In this section, the biaxial strain in its plane was sought at which the work function of C (single layer) reached 4.35 eV to within 0.01 eV. The runs were made with PBEsol in GPAW. Calculations could be performed at -1, -0.5, 0, +0.5 and +1 %, and at these settings alone.

The first run, at 0 %, gave 4.31 eV. The value was too low. Since one run alone did not indicate the direction, a second one followed at -0.5 %, giving 4.26 eV. A straight line through the last two runs reached the target at about +0.40 %. The nearest available setting was +0.5 %, which gave 4.35 eV. This was within the tolerance: +0.5 % gave 4.35 eV, and the target of 4.35 eV was reached after three runs.